The task was to find which of 10 crystals of three elements had a mean nearest-neighbour distance of 2.69 Å, within 0.03 Å. The mean nearest-neighbour distance was calculated with PBEsol+D4 in the unnamed code for one candidate at a time. Before the search began, the mean atomic mass of each candidate was known. It is given below.

```json
[
  {"candidate": "Au2AsCl", "structure": "R3m", "mean atomic mass (u)": 126.08},
  {"candidate": "InAlN2", "structure": "P-4m2", "mean atomic mass (u)": 42.45},
  {"candidate": "Au2SbCl", "structure": "R3m", "mean atomic mass (u)": 137.79},
  {"candidate": "TlAuTe2", "structure": "I-4m2", "mean atomic mass (u)": 164.14},
  {"candidate": "LaAlO3", "structure": "cubic perovskite", "mean atomic mass (u)": 42.78},
  {"candidate": "Au2PCl", "structure": "R3m", "mean atomic mass (u)": 115.09},
  {"candidate": "Zn3In2O6", "structure": "P3m1", "mean atomic mass (u)": 47.43},
  {"candidate": "Zn3In2Te6", "structure": "P3m1", "mean atomic mass (u)": 108.31},
  {"candidate": "Ga2InAs3", "structure": "P3m1", "mean atomic mass (u)": 79.84},
  {"candidate": "Zn3In2S6", "structure": "P3m1", "mean atomic mass (u)": 56.19}
]
```

Earlier results for crystals of three elements showed that those with a higher mean atomic mass mostly had a larger mean nearest-neighbour distance, and this was used to guide the choice of candidates. The search began with Zn3In2S6. Its mean nearest-neighbour distance came out as 2.35 Å. To bring the value up, a candidate with a higher mean atomic mass was needed. The choice was Zn3In2Te6, at 108.31 u, and its result was 2.67 Å. This was the crystal that was being looked for, so the search ended.